Which of 10 crystals that contain hafnium has a transverse speed of sound of 2.7 km/s, within 0.1 km/s? We calculate the transverse speed of sound with PBE in GPAW 26.7.0, one candidate after another.

Previous calculations already determine the mean nearest-neighbour distance for every candidate, which the table summarises.

| candidate | structure | mean nearest-neighbour distance (Å) |
|---|---|---|
| BaSrHfTiO6 | F-43m | 2.1799 |
| HfGeO4 | I-4m2 | 1.9520 |
| ZrHf | R-3m | 3.1853 |
| HfW | Cmmm | 2.8701 |
| HfTiC2 | P4/mmm | 2.2536 |
| HfB2 | P6/mmm | 2.0514 |
| HfS | WC type | 2.6136 |
| KLaHf2O6 | P4/mmm | 2.2296 |
| HfMoC | P3m1 | 2.1884 |
| HfTiN2 | P4/mmm | 2.2078 |

Earlier results establish a rule that holds for crystals that contain hafnium: as the mean nearest-neighbour distance rises, the transverse speed of sound mostly falls. This rule steers the search. We calculate HfTiN2 first and obtain 4.2 km/s. The value exceeds the target, so we move to HfW, whose mean nearest-neighbour distance of 2.8701 Å is larger. It gives 1.9 km/s. Drawing a straight line through the two latest results, we expect the target at a mean nearest-neighbour distance of about 2.6397 Å. We take HfS, at 2.6136 Å the closest left, and obtain 3.1 km/s. After three runs, the search ends without a match. The results so far and the rule that guides the search place the wanted crystal at a mean nearest-neighbour distance between 2.6136 Å and 2.8701 Å, yet none of the untried candidates falls in this range. The closest result is that of HfS, at 3.1 km/s.